We searched for the biaxial strain in the (0001) plane that brings the density of TiMoS4 (P-3m1) to 4.135 g/cm³ within 0.020 g/cm³, using PBE+D3(BJ) in VASP 6.6.1. We can run at -1.5, 0, +1.5 and +3 % and at no other setting.

The first run, at -1.5 %, gives 4.354 g/cm³.

With the value too high and given that stretching a crystal usually lowers its density, the search continues at +1.5 %: 4.143 g/cm³.

This lies close enough to the target of 4.135 g/cm³, and the search is complete after two runs.